Among 14 crystals that contain carbon, one with a bulk modulus of 78 GPa is sought, within 6 GPa. The bulk modulus comes from PET-OMat-S runs in UPET, one candidate after the other. Earlier calculations give the formation energy of each candidate:

```
candidate    structure  formation energy (eV/atom)
Y2Re4GeSnC2       Amm2                       -0.15
Zr3Al2W3C4        P3m1                       -0.45
HfSiC2             R3m                       -0.03
W3P2C              R32                       -0.13
Mg2Fe3Co3C2       P4mm                       -0.05
Ta3Nb3C2N4          Cm                       -0.84
ZrHf2CN2            Pm                       -1.58
Nb4CN4            I4/m                       -0.80
Ta8Nb2C5          C2/m                       -0.61
Si6Ge3Sn2C          P1                        0.20
Ta3V2CrC6          P-6                       -0.03
Ta2Nb2CN2         Pmm2                       -0.84
Mg3NiC4           Immm                        0.16
Cr4GaTlC2        P-6m2                        0.01
```

Among crystals that contain carbon, a higher formation energy has mostly gone with a lower bulk modulus in earlier results. The choice follows this trend.

1. Y2Re4GeSnC2 comes first. Its bulk modulus is 176 GPa.
2. Since the value is too high, Si6Ge3Sn2C is tried next for its higher formation energy of 0.20 eV/atom. It gives 75 GPa.

A match. Search finished after two runs.